# Finding the thickness of a film with (10-10) faces at which CdSe (wurtzite) reaches a given band gap

Consider CdSe (wurtzite). Calculations with WC in GPAW 26.7.0 are used to find the thickness of a film with (10-10) faces at which its band gap equals 1.68 eV, to within 0.04 eV. We start from structures that had already been relaxed with r2SCAN. Runs are available only at 3.8, 7.6, 11.4 and 15.2 Å, and no intermediate settings may be used.

At 15.2 Å, the starting point, the result is 0.97 eV. With the first setting taken from one end of the range, the value it gives is too low, and so the search can only continue in one direction. Moving on to 7.6 Å, we obtain 1.30 eV. The value moved the right way, though not far enough. A run further on, at 3.8 Å, gives 1.71 eV. Since this is close enough to the target of 1.68 eV, no further runs are needed.